Adjusting pressure to reach a target lattice parameter a in SrMnBi2 (I4/mmm)

For SrMnBi2 (I4/mmm), the pressure is varied until the lattice parameter a comes to 4.486 Å within 0.006 Å, with each run calculated by PBEsol in the unnamed code. The available settings are 0, 1.5, 3 and 6 GPa, and runs at settings in between are not possible.

A first run at 0 GPa comes out at 4.503 Å. Our value at this stage is too high, and pressure usually shortens the lattice parameters. The next setting is therefore 1.5 GPa, with a result of 4.471 Å. Neither 0 GPa nor 1.5 GPa is close enough, although these neighbouring settings give results on either side of 4.486 Å. Of the two, 1.5 GPa is closer, at 4.471 Å. A linear estimate between them reaches the target at roughly 0.8 GPa.